### Finding a wanted band gap among crystals of space group I-42m

Find one of 9 crystals of space group I-42m whose band gap is 5.963 eV, within 0.200 eV. You compute the candidates one after another using HSE06 in VASP.

We start from known values. The next table gives the mean nearest-neighbour distance of each candidate from earlier work.

| candidate | mean nearest-neighbour distance (Å) |
|---|---|
| In4GeP2Te | 2.6277 |
| InCd2CuS4 | 2.4266 |
| Mg2GaAuS4 | 2.3554 |
| Mg2InAgS4 | 2.4707 |
| Li3VO4 | 1.8059 |
| GaCd2CuS4 | 2.3691 |
| Li3PO4 | 1.6986 |
| Zn2GaAgSe4 | 2.4602 |
| ZnCu2GeSe4 | 2.4110 |

Past results for crystals of space group I-42m guide the search. In these crystals a larger mean nearest-neighbour distance mostly means a smaller band gap. For Zn2GaAgSe4, the first candidate, you obtain 1.804 eV. Too low, so you choose Li3VO4, whose mean nearest-neighbour distance is smaller at 1.8059 Å. The calculation gives 5.832 eV. The value is close enough to 5.963 eV, so this crystal is the answer.